Among 12 crystals that contain titanium, one was sought with a maximum zone-centre phonon frequency without LO shift of 264 cm⁻¹, within 20 cm⁻¹. The rev-vdW-DF2 calculations, run in VASP 6.6.1, took one candidate at a time. The table below shows the volume per atom for every candidate, taken from earlier calculations.

```
candidate  structure  volume per atom (Å³)
TiS2       CdI2 type                18.678
TiSiC2         P-6m2                11.436
TiTe2      CdI2 type                26.486
PbTiO3          P4mm                12.785
TiWTe3Se        P3m1                25.055
MgTiSe3         P4mm                28.492
MgTiO3          P4mm                12.460
TiSO            P3m1                15.223
TiSe2      CdI2 type                21.405
TiH2          I4/mmm                 7.103
TiAlPt2       P4/mmm                14.845
TiB2          P6/mmm                 8.497
```

Earlier results for crystals that contain titanium showed that those with a larger volume per atom mostly had a lower maximum zone-centre phonon frequency without LO shift, and this guided the choice.

The calculation for TiSO, the first candidate, gave 477 cm⁻¹.

Since the value was above the target, TiS2 was tried next, with a larger volume per atom of 18.678 Å³. The result was 367 cm⁻¹.

Fitting a straight line to the two latest results gave a volume per atom of about 21.913 Å³. The nearest remaining candidate, TiSe2 with 21.405 Å³, yielded 297 cm⁻¹.

Joining the last two results with a straight line suggested a volume per atom near 22.691 Å³. TiWTe3Se, at 25.055 Å³, was the nearest remaining choice and gave 299 cm⁻¹.

Contrary to the rule of thumb, TiWTe3Se took the value further from the target. The volume per atom alone did not decide the outcome, and the search continued. Since the value was above the target, TiTe2 was tried next, with a larger volume per atom of 26.486 Å³. The result was 266 cm⁻¹.

The match was close enough to 264 cm⁻¹, and the search among the crystals ended with this one.